The question here: at what biaxial strain in the (001) plane does the mean nearest-neighbour distance of Sn4TeSe2S (Pmm2) reach 2.882 Å, within 0.002 Å? We answer it with PBEsol calculations in GPAW 26.7.0. Only the settings -2, -1, 0, +1 and +2 % can actually be computed here.

At 0 %, the first result is 2.890 Å.

So far the result is too high. We know that stretching a crystal usually moves its atoms apart. That points us to −1 %, and this run gives 2.881 Å.

This lands close enough to 2.882 Å, and we stop.